The aim is the share of Ge replaced by Hf that brings the volume per atom of Ge3SnO8 (P2) to 10.2 Å³ within 0.1 Å³. The calculations use SevenNet-l3i5 in SevenNet 0.13.0. Calculations are available only at 0, 33.3, 66.7 and 100 %.

Starting at 33.3 %, we obtain 11.0 Å³. Since the result exceeds the target and the direction of change is not yet known, a second run follows at 66.7 %, yielding 11.6 Å³.

The direction of the last step was wrong. The run at 0 %, on the opposite side, yields 10.2 Å³. With this, the search for 10.2 Å³ is complete after three runs.